### Which of the crystals that contain arsenic has the wanted band gap?

The task is to find which of 10 crystals that contain arsenic has a band gap of 1.68 eV, within 0.04 eV. The band gap is calculated one candidate at a time with G0W0@PBEsol in VASP 6.6.1. The crystal structures themselves had been relaxed beforehand with a different method, PBEsol.

What we did know from the start is the mean atomic mass of each crystal:

```
candidate     structure  mean atomic mass (u)
AlGa2As3           Imm2                    65
GaInAsP            Pmm2                    73
Al3GaAs2P2         P3m1                    45
Al2In2SbAsP2         Pm                    68
Ca3AsCl3          Pm-3m                    43
AlIn2As2P         I-4m2                    73
AlIn2As3           P3m1                    80
Al3SbAs2           Imm2                    59
BAs            wurtzite                    43
Al4SbAs2P           R3m                    51
```

A helpful pattern from earlier work on crystals that contain arsenic is that those with a higher mean atomic mass mostly have a smaller band gap. We can use that to decide which candidate to try. I started with AlIn2As2P, which gives 1.29 eV. Since the value falls short, the next candidate is AlGa2As3, whose mean atomic mass of 65 u is lower. The result is 1.68 eV. That is close enough to 1.68 eV, so the search stops with this crystal.